# Screening crystals of space group P3m1 for a specified Debye temperature

The task is to find, among 10 crystals of space group P3m1, a crystal with a Debye temperature of 205.4 K within 10.0 K. We use PBEsol in VASP and treat the candidates one by one.

Each candidate comes with a known mean atomic mass, listed here.

```
candidate,mean atomic mass (u)
MgZnPI,61.89
AlGa2As3,65.20
Zn6Se5S,68.27
InCuAg2,98.53
Al2InP2N,40.79
Hg4Te3Se,158.02
HfTi2CN2,52.37
CaGaSnH,57.38
NbWC,96.25
AlIn2P3,58.26
```

The choice of the next candidate follows a trend seen in earlier results for crystals of space group P3m1: a higher mean atomic mass mostly comes with a lower Debye temperature.

1. We take AlGa2As3 first and obtain a Debye temperature of 346.7 K.
2. Since the result exceeds the target, the next candidate has a higher mean atomic mass. We take NbWC (96.25 u) and find 507.5 K.
3. Contrary to the rule of thumb, NbWC takes us further from the target. The mean atomic mass alone does not decide the outcome, and the search goes on. Since the result exceeds the target, the next candidate has a higher mean atomic mass. We take Hg4Te3Se (158.02 u) and find 135.5 K.
4. This result is too low, so we turn to a crystal with a lower mean atomic mass: InCuAg2, whose mean atomic mass is 98.53 u. It gives 210.5 K.

The result meets the target of 205.4 K, so this crystal is the one sought.